## Which of the crystals with the zinc-blende structure has the wanted effective hole mass

Find which of 9 crystals with the zinc-blende structure has an effective hole mass within 0.01 mₑ of 0.24 mₑ. Each candidate is calculated in turn, using PBE+D4 in VASP 6.6.1. From earlier calculations, the band gaps of the candidates are as follows.

```
candidate,band gap (eV)
BAs,1.169
AlAs,1.442
ZnTe,1.280
BP,1.201
CdTe,0.721
AlP,1.569
BeS,3.079
InP,0.629
BeTe,1.926
```

For crystals with the zinc-blende structure, earlier results show the effective hole mass is mostly larger where the band gap is larger. That points the way.

1. First, AlP: 0.36 mₑ.
2. Above target, so the next candidate has a smaller band gap. This is CdTe, at 0.721 eV, giving 0.15 mₑ.
3. A linear estimate from the last two results gives a band gap of roughly 1.084 eV. The closest remaining candidate is BAs, at 1.169 eV, which gives 0.23 mₑ.

That matches the target within the tolerance, and the search is complete after three runs.